This search goes through 14 point defects in crystals that contain gallium to find one with a maximum gap near the Fermi level of 1.4 eV within 0.1 eV. The calculations use PBEsol in VASP, one crystal at a time.

The table below gives the distance to the site's neighbours of the candidates, as obtained in earlier calculations.

| candidate | crystal structure | defect | mean distance to neighbours (Å) |
|---|---|---|---|
| Ga4As3P | R3m | 8.33% Te | 2.67 |
| Al3Ga2InN6 | P3m1 | S-doped, cell of 36 atoms | 2.29 |
| AlGaIn4As2P4 | C222 | Si-doped, cell of 24 atoms | 2.56 |
| GaP | I-4m2 | 25% Sn, +2.4% biaxial strain in the (001) plane | 2.59 |
| Al5GaAs2P4 | Cm | 8.33% C | 2.00 |
| GaAlN2 | P3m1 | 6.25% O | 1.97 |
| Al2Ga3InN6 | P3m1 | C-doped, cell of 36 atoms | 2.01 |
| Al3Ga2As5 | R3m | In-doped, cell of 30 atoms | 2.60 |
| Al5Ga3N8 | P3m1 | 16.7% Si | 1.86 |
| Ga2O3 | C2/m | 12.5% Hg | 2.12 |
| ScGa2InO6 | R3 | Zn-doped, cell of 40 atoms | 2.16 |
| Y2GaN3 | P3m1 | S-doped, cell of 24 atoms | 2.66 |
| Ga3In4AsP6 | Cm | 12.5% Pb | 2.68 |
| AlGaInN3 | P3m1 | 5.56% C | 1.97 |

For point defects in crystals that contain gallium, previous results indicate that the maximum gap near the Fermi level is mostly smaller where the distance to the site's neighbours is larger. This trend is used to choose candidates. The first candidate is GaP with 25% Sn, and its maximum gap near the Fermi level comes out as 1.0 eV. Since the value is too low, the next candidate is Si-doped AlGaIn4As2P4, with a smaller distance to the site's neighbours of 2.56 Å. Its result is 0.5 eV. Against expectation, the result for Si-doped AlGaIn4As2P4 is further off. The distance to the site's neighbours is only a rough guide, and the search proceeds. To bring the value up, we go to a smaller distance to the site's neighbours. The candidate Ga2O3 with 12.5% Hg, at 2.12 Å, gives 1.3 eV. Since this is within the tolerance of the target, no further crystals need to be examined.